Calculations with HSE06@PBE in GPAW were used to locate the biaxial strain in the (0001) plane at which the band gap of CaSnPbCl6 (P312) came to 3.64 eV, within 0.01 eV. Prior to these calculations, the structures were relaxed with PBEsol. Only the settings -2.4, -1.2, 0, +1.2 and +2.4 % were available for the calculations.

We started at 0 % and obtained 3.74 eV.

With the value above the target and only one run available, the direction was unknown. A second run at -2.4 % gave 3.90 eV.

A linear estimate from the last two runs placed the target near +1.5 %. The run at +1.2 %, the closest available setting, yielded 3.68 eV.

A linear estimate based on the last two runs gave about +1.9 %, and the next calculation was made at the nearest setting, +2.4 %. It gave 3.62 eV.

No setting satisfied the tolerance. The target of 3.64 eV fell between the results for +1.2 % and +2.4 %, which are neighbours among the available settings. +2.4 % gave the nearest value, 3.62 eV. A straight-line interpolation between the two results reached the target at about +2.0 %.